The pressure at which the lattice parameter a of Mg2Cd2TeS3 (Pmmm) reaches 3.817 Å, within 0.006 Å, is sought by calculations with AM05 in SIESTA. No settings other than 0, 2, 4 and 8 GPa were considered in the runs.

Starting at 0 GPa, a value of 3.879 Å is obtained. It is known that pressure usually shortens the lattice parameters. As the current value is too high, 2 GPa is run next and gives 3.845 Å. A linear estimate from the last two runs places the target at about 3.6 GPa, so the nearest available setting, 4 GPa, is used. It gives 3.815 Å. The target is thus met within the tolerance after three runs.